Which of 10 crystals that contain rubidium has a minimum direct gap of 8.5 eV, within 0.2 eV? To find out, we calculate the minimum direct gap for one candidate after another with TASK in GPAW 26.7.0. These calculations start from structures that had already been relaxed with r2SCAN. The mean atomic mass is already known for every candidate and is listed below.

| candidate | structure | mean atomic mass (u) |
|---|---|---|
| Rb2KInF6 | Fm-3m | 43.88 |
| Rb2Mg2SbP | P4mm | 62.05 |
| RbMgSb | P4/nmm | 77.18 |
| Rb3TeF | Pm-3m | 80.60 |
| RbK2BiBr6 | Fm-3m | 85.21 |
| RbCaF3 | cubic perovskite | 36.51 |
| Rb2Te | antifluorite | 99.51 |
| RbCl | rock salt | 60.46 |
| Rb2SnF6 | Fm-3m | 44.85 |
| RbK2BiI6 | Fm-3m | 113.40 |

To pick candidates, we rely on what earlier results for crystals that contain rubidium show: those with a higher mean atomic mass mostly have a smaller minimum direct gap.

For RbCaF3, the first candidate, the calculation yields 10.5 eV.

The target lies below this value. The next crystal should have a higher mean atomic mass, and RbCl, at 60.46 u, is chosen. Its result is 8.5 eV.

With this result the search is complete, as this crystal is the one we set out to find.